The question is: what biaxial strain in the (110) plane brings the density of Fe (bcc) to 8.317 g/cm³, to within 0.010 g/cm³? The calculations use OFR2 in VASP. For this question, the set of allowed settings is fixed: 0, +1, +2 and +3 %.

Run 1 is at +1 % and gives 8.413 g/cm³.

The next run uses +2 % and gives 8.321 g/cm³. This choice follows from two facts: the value so far is too high, and stretching a crystal usually lowers its density.

This result is within the tolerance, and the search ends after two runs.